To find which of 12 films with (11-20) faces has a surface energy within 0.100 J/m² of 2.895 J/m², I calculated the candidates in turn with PET-OMAD-S, using UPET 0.3.1.

I already had the mean nearest-neighbour distance of every candidate from previous calculations, listed below.

| candidate | crystal structure | film | mean nearest-neighbour distance (Å) |
|---|---|---|---|
| Cd5Se2S3(11-20) | R3m | 8.5 Å | 2.50 |
| AlAg(11-20) | R-3m | 7.3 Å | 2.71 |
| TiTa2NbC4(11-20) | R3m | 4.7 Å | 2.14 |
| HgZnTe2(11-20) | R3m | 6.6 Å | 2.64 |
| AlN(11-20) | wurtzite | 6.3 Å | 1.82 |
| ZnCdTeSe(11-20) | R3m | 15.3 Å | 2.51 |
| Ba2ScTaS6(11-20) | R-3 | 7.1 Å | 2.48 |
| Nb2CN(11-20) | R-3m | 9.4 Å | 2.12 |
| AlBAs2(11-20) | R3m | 9.1 Å | 2.15 |
| Mg2SeS(11-20) | P3m1 | 6.2 Å | 2.43 |
| Si3Ge2Sn2C3(11-20) | R3m | 3.6 Å | 1.99 |
| LiBC(11-20) | P6_3/mmc | 5.5 Å | 1.70 |

Among films with (11-20) faces, a larger mean nearest-neighbour distance has mostly gone with a lower surface energy in earlier results. I let that steer which candidate to try. For Mg2SeS(11-20), my first calculation, I got 0.521 J/m². That was too low. I tried AlN(11-20) next, with a mean nearest-neighbour distance of 1.82 Å, which is smaller, and found 2.344 J/m². As the last result was too low, the search moved to a smaller mean nearest-neighbour distance and took LiBC(11-20) (1.70 Å), giving 2.942 J/m². So this one fits, and I did not need to look further.